### Strain along [0001] under uniaxial stress as a means of adjusting the volume per atom of NiTeSe (P3m1)

The aim was to find the strain along [0001] under uniaxial stress that brings the volume per atom of NiTeSe (P3m1) to 20.287 Å³, within 0.020 Å³. The calculations used PET-OMat-S in UPET. No setting other than -1, 0, +1 and +2 % is accessible to the calculations.

At 0 %, the first calculation gave 20.414 Å³. So far the result is too high. It is known that stretching a crystal usually gives it more volume. The search therefore moves to -1 %. There the value is 20.287 Å³. This lies within the tolerance of the target value. No further runs are needed.